### The biaxial strain in the (001) plane at which HfPdSi (Pnma) reaches a target volume per atom

I looked for the biaxial strain in the (001) plane at which the volume per atom of HfPdSi (Pnma) reaches 16.15 Å³, within 0.06 Å³, by calculating it with PBEsol in GPAW 26.7.0. Only -3, -1.5, 0, +1.5 and +3 % can be used as settings.

The first run, at -1.5 %, gives 15.52 Å³. The value so far is too low. Since stretching a crystal usually gives it more volume, I moved to 0 %, which gave 15.82 Å³. A straight line through the last two runs reaches the target at about +1.6 %. The nearest available setting is +1.5 %, which gives 16.13 Å³. The value is within the tolerance, so the search was complete after three runs.

I summarize every run from this section in the following table, in the order in which it was made.

```
strain (%)  volume per atom (Å³)
-1.5                       15.52
0                          15.82
1.5                        16.13
```